# Finding the thickness of a film with (11-20) faces that gives SrMg2As2 (P-3m1) a wanted mean nearest-neighbour distance

The question is which thickness of a film with (11-20) faces gives SrMg2As2 (P-3m1) a mean nearest-neighbour distance of 2.675 Å, allowing a deviation of 0.003 Å. I answer it with the unnamed plane-wave code, at the PBEsol level. The available settings are limited to 4.4, 8.8, 13.2 and 17.6 Å. No other settings can be run.

I start at 8.8 Å and obtain 2.715 Å. Too high. To find the direction I need a second point, and at 4.4 Å I obtain 2.677 Å. The result falls inside the tolerance, and I stop the search at this point.